**Which of the crystals of space group P6_3/mmc has the wanted maximum zone-centre phonon frequency without LO shift**

Among 11 crystals of space group P6_3/mmc, we search for a maximum zone-centre phonon frequency without LO shift of 290.18 cm⁻¹, with a tolerance of 10.00 cm⁻¹. The maximum zone-centre phonon frequency without LO shift is calculated for one candidate after another, with optB86b-vdW in VASP.

For each candidate, the mean nearest-neighbour distance is already known from earlier calculations. The table shows these values.

```
candidate  mean nearest-neighbour distance (Å)
InC                                       2.23
TaC                                       2.14
MoS2                                      2.41
Na3Bi                                     3.17
WSe2                                      2.55
Si                                        2.36
WS2                                       2.42
MoSe2                                     2.54
Na3As                                     2.94
MoTe2                                     2.73
LaZnSi                                    2.70
```

I used a trend from earlier results for crystals of space group P6_3/mmc. In these, a larger mean nearest-neighbour distance mostly comes with a lower maximum zone-centre phonon frequency without LO shift. We start with MoSe2. The result is 344.80 cm⁻¹. Since the result is too high, we look for a larger mean nearest-neighbour distance. LaZnSi has 2.70 Å. Its result is 325.09 cm⁻¹. The last two results give a linear estimate of about 2.98 Å for the mean nearest-neighbour distance. Among those left, Na3As is nearest, at 2.94 Å. It gives 215.31 cm⁻¹. A linear estimate from the last two results gives a mean nearest-neighbour distance of about 2.78 Å. MoTe2 is the closest of the remaining candidates, with 2.73 Å. It gives 285.20 cm⁻¹. That matches the target of 290.18 cm⁻¹ within the tolerance. The search ends with this crystal.